## Matching a target change in volume per atom within copper-doped crystals that contain gold

Among 11 copper-doped crystals that contain gold, we look for one with a change in volume per atom of -0.870 % within 0.040 %, calculating candidates one at a time with PET-MAD-S 1.6 in UPET 0.3.1.

The table lists the distance to the site's neighbours of each candidate from previous calculations.

| candidate | crystal structure | defect | mean distance to neighbours (Å) |
|---|---|---|---|
| TiAu | P4/nmm | Cu-doped, cell of 32 atoms | 2.95 |
| CsAu | CsCl type | Cu-doped, cell of 32 atoms | 3.71 |
| ThAl2Au2 | P4/nmm | Cu-doped, cell of 30 atoms | 2.48 |
| Zr3Au | Pm-3n | Cu-doped, cell of 32 atoms | 3.06 |
| In3Au4Sn3 | P3m1 | Cu-doped, cell of 30 atoms | 2.77 |
| AuPd | P4/nmm | Cu-doped, cell of 32 atoms | 2.78 |
| AlGaAu | R-3m | Cu-doped, cell of 24 atoms | 2.53 |
| LaAu | Cmcm | Cu-doped, −0.5% biaxial strain in the (001) plane, cell of 24 atoms | 3.10 |
| Mg4Ag3Au | Im-3m | Cu-doped, cell of 32 atoms | 2.78 |
| AgAu7 | Fm-3m | Cu-doped, cell of 32 atoms | 2.87 |
| Ag3Au | I4/mmm | Cu-doped, cell of 32 atoms | 2.86 |

For copper-doped crystals that contain gold, earlier results indicate that the change in volume per atom is mostly larger where the distance to the site's neighbours is larger. This guides the choice.

For the first candidate, Cu-doped CsAu, the change in volume per atom is 0.020 %.

The value exceeds the target, so Cu-doped Zr3Au, with a smaller distance to the site's neighbours of 3.06 Å, comes next and gives -0.487 %.

A straight line through the last two results puts the target at a distance to the site's neighbours of about 2.57 Å. Of those left, Cu-doped AlGaAu (2.53 Å) comes nearest and gives -1.790 %.

Linearly, the last two results point to a distance to the site's neighbours of about 2.90 Å. Among the remaining candidates, Cu-doped AgAu7 (2.87 Å) is closest. It gives -1.006 %.

A linear estimate from the last two results places the target at a distance to the site's neighbours of about 2.93 Å. The closest remaining candidate is Cu-doped TiAu, at 2.95 Å, which gives -0.891 %.

This crystal matches the target of -0.870 % within tolerance and is the one sought, found after five runs.